**Which thickness of a film with (100) faces gives Al2PN (P-4m2) the required band gap**

We search for the thickness of a film with (100) faces that brings the band gap of Al2PN (P-4m2) to 0.992 eV within 0.006 eV, using r2SCAN in GPAW 26.7.0. We can run calculations only at 5.3, 8.9, 12.4 and 16 Å.

The search begins at 5.3 Å, which gives 0.542 eV.

Because the first run sits at an end of the range and falls short, the search continues on the one remaining side. Setting 12.4 Å follows and yields 0.989 eV.

That meets the target of 0.992 eV within the tolerance, and the search stops.